Target transverse strain of Zr2HfN3 (I4/mmm): search over strain along [001] under uniaxial stress

Sought: the strain along [001] under uniaxial stress at which Zr2HfN3 (I4/mmm) has a transverse strain of 0.123 %, within 0.030 %. Calculated with PBEsol in VASP 6.6.1. Calculations can be run at -1.6, -0.8, +0.8 and +1.6 % only.

At +1.6 % the result is −0.248 %.
So far the result is too low, and because a crystal that is stretched in one direction usually shrinks across it, the search moves to +0.8 %: −0.125 %.
The last two runs, joined by a straight line, put the target at about −0.81 %. The run at −0.8 %, nearest available, gives 0.133 %.
This meets the target within the tolerance. The search ends after three runs.